At which biaxial strain in the (001) plane does the band gap of RbCaInP2 (P-4m2) come to 1.48 eV, within 0.01 eV? This is determined below with HSE06@PBE in GPAW 26.7.0. Prior to these calculations, the structures were relaxed with PBEsol. The settings considered here are restricted to -2.4, -1.2, 0, +1.2 and +2.4 %.

The first run, at −1.2 %, yields 1.62 eV. The value is too high. To determine which way the setting should be changed, a further run is performed at −2.4 %, which gives 1.68 eV. A linear estimate from the last two runs places the target near +1.6 %. The closest setting available is +1.2 %, and it yields 1.49 eV. With this value, the target of 1.48 eV is met within the tolerance, so the search was ended after three runs.